**LaAlO3 (cubic perovskite): adjusting shear strain between [001] and [110] to reach a set minimum optical phonon frequency**

Task: find the shear strain between [001] and [110] at which the minimum optical phonon frequency of LaAlO3 (cubic perovskite) reaches 120.27 cm⁻¹, within 1.00 cm⁻¹. Calculations with PBE in GPAW 26.7.0 answer this. At 0, +1.12, +2.25 and +3.38 % a run is possible, and at no other setting.

The first run, at +1.12 %, gives 127.15 cm⁻¹.
The value exceeds the target. To find the direction, a second run is made at +3.38 %. Result: 113.71 cm⁻¹.
A straight line through the last two runs reaches the target near +2.3 %. The nearest available setting is +2.25 %, which gives 120.53 cm⁻¹.
This lies within the tolerance. Done in three runs.

All runs described above are listed below in the order they were made.

```
strain (%),min. optical phonon at Γ (cm⁻¹)
1.12,127.15
3.38,113.71
2.25,120.53
```